**Looking among crystals that contain arsenic for a given effective electron mass**

The question is which of 10 crystals that contain arsenic has an effective electron mass of 0.049 mₑ, within 0.010 mₑ. We calculate the effective electron mass one candidate at a time, with WC in FLEUR MaX-R8.1. The structures used here were not relaxed with the same method. They had been relaxed earlier with PBE. The table below gives the band gap of the candidates, as found in earlier calculations.

```
candidate   structure  band gap (eV)
AlIn2AsP2        P3m1            0.7
Li4Zn4As3P      P-43m            0.6
Al4SbAs3        P-43m            0.7
BaCa2AsP         P4mm            1.6
Al4Sb3As        P-43m            0.7
AlGa2AsP2        P3m1            1.2
CaAs2O6         P-31m            3.2
BaMg2AsP         P4mm            1.1
Al4AsP3          Amm2            1.2
Al2AsP            R3m            1.3
```

Among crystals that contain arsenic, a larger band gap has mostly gone with a larger effective electron mass in earlier results. We use this to decide which candidate to try.

1. For Al4Sb3As, the first candidate, the effective electron mass is 0.166 mₑ.
2. We are above the target, so we move to a smaller band gap and take Li4Zn4As3P (0.6 eV). The result is 0.053 mₑ.

With this crystal the target of 0.049 mₑ is met, and the search ends after two runs.